Matching a target density within crystals of space group F-43m that contain selenium

The search covers 8 crystals of space group F-43m that contain selenium for a density of 7.788 g/cm³, within 0.100 g/cm³. Each candidate is run separately with MACE-MPA-0 in MACE. Below, the mean atomic mass of each candidate, known in advance.

```json
[
  {"candidate": "GaMo4Se8", "mean atomic mass (u)": 83.48},
  {"candidate": "BaSrFeBiSe6", "mean atomic mass (u)": 96.36},
  {"candidate": "BaSrInBiSe6", "mean atomic mass (u)": 102.26},
  {"candidate": "Ta4FeTe4Se4", "mean atomic mass (u)": 123.53},
  {"candidate": "InMo4Se8", "mean atomic mass (u)": 86.95},
  {"candidate": "Ta4AlTe4Se4", "mean atomic mass (u)": 121.31},
  {"candidate": "Li3TaTe2Se2", "mean atomic mass (u)": 76.86},
  {"candidate": "AlMo4Se8", "mean atomic mass (u)": 80.20}
]
```

The choice is guided by earlier results for crystals of space group F-43m that contain selenium: a higher mean atomic mass has mostly come with a higher density.

1. First up is InMo4Se8, at 6.616 g/cm³.
2. To go up, the next choice is BaSrInBiSe6, whose mean atomic mass of 102.26 u is higher. It gives 5.266 g/cm³.
3. Moving away from the target, BaSrInBiSe6 shows that mean atomic mass is not the only factor. The search goes on. Since the result falls short of the target, the next candidate is chosen with a higher mean atomic mass. This is Ta4FeTe4Se4, with a mean atomic mass of 123.53 u, and its calculation yields 8.227 g/cm³.
4. A straight line through the two latest results reaches the target at a mean atomic mass of about 120.38 u. Next is Ta4AlTe4Se4, the closest left at 121.31 u, giving 7.822 g/cm³.

This is the crystal that was wanted, and the search ends.